Among 9 films with (11-20) faces, the aim is an electron affinity of 2.9 eV (tolerance 0.1 eV). Candidates are calculated one by one using HSE06 in VASP. The crystal structures were relaxed beforehand with PBEsol.

Earlier calculations give the band gap of each candidate:

| candidate | crystal structure | film | band gap (eV) |
|---|---|---|---|
| LiTaO3(11-20) | R3c | 10.3 Å | 5.0 |
| AlH3(11-20) | R-3c | 11.0 Å | 3.1 |
| LiAgCl2(11-20) | R3m | 4.0 Å | 4.8 |
| AlGa4As3P2(11-20) | R3m | 7.9 Å | 1.7 |
| Si3SnC4(11-20) | P3m1 | 8.0 Å | 1.3 |
| Mg3P2(11-20) | P-3m1 | 12.4 Å | 1.6 |
| In2AsP(11-20) | R3m | 4.2 Å | 2.3 |
| Cd2SeS(11-20) | P3m1 | 4.2 Å | 3.2 |
| CdHgTeS(11-20) | – | 9 Å, S at the surface | 1.3 |

Among films with (11-20) faces, previous calculations indicate that those with a larger band gap tend to have a smaller electron affinity. The search uses this trend. We start with AlGa4As3P2(11-20), which gives 3.9 eV. Since the value lies above the target, we choose AlH3(11-20), a crystal with a larger band gap (3.1 eV). It returns 4.2 eV. The result for AlH3(11-20) moved away from the target, against the rule of thumb, so band gap does not account for everything. To lower the result, the search moves to a larger band gap with LiTaO3(11-20) (5.0 eV), which gives 2.9 eV. This is the crystal sought, and the search ends after three runs.